Crystals of space group P-3m1: identification of a crystal with a specified Debye temperature

Among 11 crystals of space group P-3m1, a crystal with a Debye temperature of 238 K, within 10 K, was sought. The Debye temperature was calculated for one candidate at a time with PET-OMat-S in UPET 0.3.1.

The mean nearest-neighbour distance of each candidate, taken from earlier calculations, is listed below.

| candidate | mean nearest-neighbour distance (Å) |
|---|---|
| Sn3TeSe2 | 3.063 |
| CaCdO2 | 2.300 |
| YScInN3 | 2.340 |
| ZnNiSb2 | 2.621 |
| Zr2BC | 2.392 |
| SrCa2As2 | 3.008 |
| ZrPdTe4 | 2.814 |
| Mg3P2 | 2.595 |
| TiAlWC | 2.286 |
| MnCrBi2 | 2.868 |
| VMnAs2 | 2.500 |

For crystals of space group P-3m1, earlier results indicate that the Debye temperature tends to be lower when the mean nearest-neighbour distance is larger. This was used to select the next candidate.

The search starts with ZrPdTe4, which gives 156 K. The value lies below the target. ZnNiSb2, whose mean nearest-neighbour distance is smaller at 2.621 Å, was calculated next and gives 239 K. This crystal is the one sought, and the search ends after two runs.